**Volume per atom of ZrW2MoN4 (P3m1) tuned by strain along [11-20] under uniaxial stress**

Task: find the strain along [11-20] under uniaxial stress at which the volume per atom of ZrW2MoN4 (P3m1) reached 10.423 Å³, within 0.008 Å³. Calculations were run with PBEsol in VASP. Settings available for the runs: 0, +1, +2 and +3 %. Nothing in between could be run.

Run 1 was made at 0 % and gave 10.371 Å³. Result too low. Because stretching a crystal usually gives it more volume, the search moved to +1 %, which returned 10.424 Å³. At +1 % the value was 10.424 Å³, close enough to 10.423 Å³. The search ended after two runs. Interpolated between runs: exactly 10.423 Å³ at about +0.98 %.